The aim is to find the pressure at which KZnF3 (cubic perovskite) has a minimum direct gap of 5.13 eV, to within 0.04 eV. Calculations use PBE in the unnamed plane-wave code. Only the settings -2, -1, 0, 0.3, 0.7, 1.5, 3, 5, 7.5 and 10 GPa can be computed, and the search is restricted to them.

Starting from 0 GPa, the calculation returns 5.22 eV. The first value is too high, and one point gives no direction. The run at -1 GPa returns 5.11 eV. This is within the tolerance, so the search stops here. The runs suggest that exactly 5.13 eV corresponds to about -0.818 GPa.